This problem asks for the pressure that brings the lattice parameter a of Mg10GeBi (C2) to 10.76 Å, within 0.02 Å. Each run is a PBE calculation in VASP. The settings for which runs can be made are limited to 0, 1.5, 3 and 4.5 GPa. Values between or beyond these cannot be calculated.

The search begins at 0 GPa, where the result is 11.00 Å. It is known that pressure usually shortens the lattice parameters. As the value so far is too high, the next setting lies on the side this indicates, and the run at 1.5 GPa gives 10.86 Å.

A linear estimate from the last two results places the target at about 2.6 GPa. The closest setting available, 3 GPa, gives 10.75 Å. The target is thus met within the tolerance, and the search concludes after three runs.